Among 10 crystals of space group Pm-3m, the goal is an effective electron mass of 0.51 mₑ, within 0.02 mₑ. Candidates are calculated individually with WC using FLEUR MaX-R8.1. All structures used here come from an earlier relaxation with PBEsol.

For each candidate we already have the band gap from earlier calculations:

```
candidate,band gap (eV)
Sn3PbF8,3.2
CsK3F4,5.2
Rb4I3F,3.6
SrPb3Te4,0.8
Cs4HF3,2.7
Cs4ClF3,5.1
Mg3ZnO4,2.2
Cs4H3F,2.0
Sr3PbTe4,1.3
Na8Se3S,2.1
```

In crystals of space group Pm-3m, the band gap and effective electron mass have tended to move together in earlier results: a larger band gap mostly means a larger effective electron mass. That guides the search.

1. The first candidate, Na8Se3S, gives 0.24 mₑ.
2. That is too low, so the next candidate should have a larger band gap: Rb4I3F, with 3.6 eV. It gives 0.37 mₑ.
3. A linear estimate based on the last two results points to a band gap of around 5.2 eV. I took CsK3F4, whose band gap of 5.2 eV is closest, and got 0.51 mₑ.

That is within tolerance, so this crystal is the answer to the search.